**Which crystal fits? A target band gap among crystals that contain beryllium**

We search 8 crystals that contain beryllium for a band gap of 2.5 eV, within 0.1 eV. Each candidate needs its own calculation. These use PBEsol in FLEUR. These calculations start from structures relaxed with HSE06.

The mean atomic mass is already known for each candidate. The table lists it.

| candidate | structure | mean atomic mass (u) |
|---|---|---|
| MgBe2As2 | P-3m1 | 38.4 |
| BeS | P4_2/mnm | 20.5 |
| BeO | P4_2/mnm | 12.5 |
| BeSe | zinc blende | 44.0 |
| MgBe2N2 | P-3m1 | 14.1 |
| MgBe2P2 | P-3m1 | 20.9 |
| Be2GeSnAs4 | I-4 | 63.6 |
| BeCdSi2As4 | I-4 | 59.7 |

Earlier results for crystals that contain beryllium show a trend. Those with a higher mean atomic mass mostly have a smaller band gap. We use this to choose the next candidate.

First comes BeO. The calculated band gap is 7.2 eV.

We are above the target. Next is BeCdSi2As4, with a higher mean atomic mass of 59.7 u. Its result is 1.1 eV.

The last two results give a linear estimate. The target should lie at a mean atomic mass of about 48.9 u. Among those left, BeSe is closest at 44.0 u. It yields 2.5 eV.

With 2.5 eV, BeSe hits the target. The search ends after three runs.